# Crystals of three elements with a target band gap: a computational search

A crystal with a band gap of 0.579 eV within 0.100 eV is sought among 11 crystals of three elements. The calculations, performed one candidate at a time, employ PBE+D3 in VASP. The crystal structures entering these calculations had been optimized with PBE+D3(BJ).

The following table gives the known mean atomic mass for all candidates.

| candidate | structure | mean atomic mass (u) |
|---|---|---|
| Sb4Te3S3 | Cm | 96.6 |
| Ga2TeSe | R3m | 86.5 |
| GaInS2 | P6_3mc | 62.2 |
| In2BiSb | P4mm | 140.1 |
| Cd2BrCl3 | P3m1 | 68.5 |
| HgBiO2 | R-3m | 110.4 |
| Al2SeS | P6_3mc | 41.2 |
| AlB5P6 | P-62m | 22.2 |
| MgZnBr4 | P2/m | 68.2 |
| BiSbS3 | C2/m | 85.4 |
| Zn3Pb5O8 | P4mm | 85.0 |

Among crystals of three elements, previous calculations indicate that a higher mean atomic mass generally accompanies a smaller band gap, and the selection is made accordingly. The initial candidate, GaInS2, returns a band gap of 0.997 eV. The result being too high, the search proceeds to Cd2BrCl3, whose mean atomic mass of 68.5 u is higher. It returns 2.881 eV. The result for Cd2BrCl3 moved away from the target, contrary to the rule of thumb, indicating that the mean atomic mass is not the only factor. The search continues. With the result too high, HgBiO2 is selected for its higher mean atomic mass (110.4 u). Its calculated value is 0.000 eV. The linear estimate based on the preceding two results gives a mean atomic mass of roughly 102.0 u. We therefore calculate Sb4Te3S3 (96.6 u), the closest remaining candidate, and obtain 0.517 eV. With this result, the desired crystal has been found after four runs in total.